Problem: at which biaxial strain in the (100) plane does the strain normal to the plane of SnO2 (rutile) reach 3.94 %, within 0.40 %? We answer this with WC calculations in SIESTA. Calculations are available only at the following settings: -3, -1.5, +1.5 and +3 %.

Starting at -1.5 %, the calculation yields 2.05 %. Recall that a crystal that is stretched in a plane usually gets thinner across it. The value so far being too low, the next run takes -3 %, and the result is 3.93 %. Since this result is within the tolerance of the target, no further run is needed.